Using MACE-MPA-0 in MACE, runs at several settings of strain along [11-20] under uniaxial stress are made until the density of GaN (wurtzite) lies within 0.008 g/cm³ of 5.891 g/cm³. Results can be obtained for -1.2, 0, +1.2 and +2.4 %, and for no other settings.

To begin, 0 % is tried, giving 5.954 g/cm³.

The value so far is too high. Since stretching a crystal usually lowers its density, the next setting is +2.4 %, which gives 5.877 g/cm³.

The runs at 0 % and +2.4 % bracket the target. A run at +1.2 %, between them, gives 5.915 g/cm³.

The target of 5.891 g/cm³ lies between the results for +1.2 % and +2.4 %, which are neighbouring settings, but neither result is within the tolerance. The closest is +2.4 %, with 5.877 g/cm³. A straight line between the two results reaches the target at about +2.0 %.